Tuning the density of Nb2CN (Imm2) by adjusting the biaxial strain in the (001) plane

The question is simple: for which biaxial strain in the (001) plane does the density of Nb2CN (Imm2) come to 7.67 g/cm³, within a margin of 0.01 g/cm³? Calculations with PBE in VASP 6.6.1 supply the answer. Any answer has to come from a short list, since runs are available at 0, +0.5, +1 and +1.5 % and nowhere in between.

A first calculation at 0 % comes out at 7.83 g/cm³. At this point the value is too high. It is well established that stretching a crystal usually lowers its density, so +0.5 % is the sensible next step. It gives 7.78 g/cm³.

The linear estimate from the two latest runs is about +1.60 %. Running at +1.5 %, the nearest possible setting, gives 7.67 g/cm³. The result is within the tolerance, so the search finishes after three runs.